### Search over the biaxial strain in the (0001) plane for a target in-plane stress of Sc2P3H3O9 (P6_3/m)

For Sc2P3H3O9 (P6_3/m), the biaxial strain in the (0001) plane giving an in-plane stress of 0.25 GPa (within 0.05 GPa) is determined by a series of PBE runs in the unnamed code. No settings other than -1.5, -0.75, +0.75 and +1.5 % were considered in the runs.

A first run at +1.5 % gives 0.50 GPa. The result is too high, and more stretching needs more tensile stress. The next setting is therefore +0.75 %, for which 0.25 GPa is obtained. This is within the tolerance, and the search is ended.